The lattice parameter b of Si3Ge4Sn (Pmm2) depends on the share of Ge replaced by As. Target: 8.136 Å, tolerance 0.006 Å. Each run is a MACE-MPA-0 calculation in MACE 0.3.16. Results can be obtained only for 0, 6.25, 12.5 and 25 %.

At 6.25 %, the first calculation gives 8.116 Å.

The value is below target. To find the direction, we run at 25 %. Result: 8.212 Å.

The last two points, joined by a straight line, hit the target near 10.2 %. Next run: 12.5 %. Result: 8.135 Å.

The result is close enough to 8.136 Å. The search ends here, after three runs.